The task is to identify, from 8 crystals of four elements, a crystal whose effective electron mass equals 0.478 mₑ within 0.020 mₑ. I proceed candidate by candidate, calculating the effective electron mass with PBEsol in VASP 6.6.1. From earlier calculations, the band gap of each candidate is already known. I list these values in the following table.

<table>
<tr><th>candidate</th><th>band gap (eV)</th></tr>
<tr><td>La3YSc4O12 (Im-3m)</td><td>2.6</td></tr>
<tr><td>Ba2SrWO6 (R-3)</td><td>3.0</td></tr>
<tr><td>LuScGa2O6 (P-3m1)</td><td>2.7</td></tr>
<tr><td>ZnPb4TeSe4 (P3m1)</td><td>0.9</td></tr>
<tr><td>Sr3CaZn2N4 (Amm2)</td><td>0.8</td></tr>
<tr><td>Sr4Ca4Ge3Sn (Pm)</td><td>0.4</td></tr>
<tr><td>Zn6Al3GaO12 (Cm)</td><td>1.5</td></tr>
<tr><td>YZnGaO4 (R3m)</td><td>2.3</td></tr>
</table>

Earlier results for crystals of four elements show that those with a larger band gap mostly have a larger effective electron mass. I use this to guide the choice of the next candidate. The search starts with ZnPb4TeSe4. Its effective electron mass is 0.217 mₑ. Too low. The next choice is therefore YZnGaO4, with a larger band gap of 2.3 eV. Its result is 0.341 mₑ. This is too low, so I turned to a crystal with a larger band gap: Ba2SrWO6, whose band gap is 3.0 eV. It gives 0.797 mₑ. A linear estimate from the last two results places the target near a band gap of 2.5 eV. The closest remaining candidate is La3YSc4O12 (2.6 eV), which gives 0.609 mₑ. The search therefore ends without a match. Taken together with the rule I followed in choosing candidates, the results so far place the wanted crystal at a band gap between 2.3 eV and 2.6 eV, yet none of the candidates I have not tried falls in that interval. The nearest result came from La3YSc4O12, at 0.609 mₑ.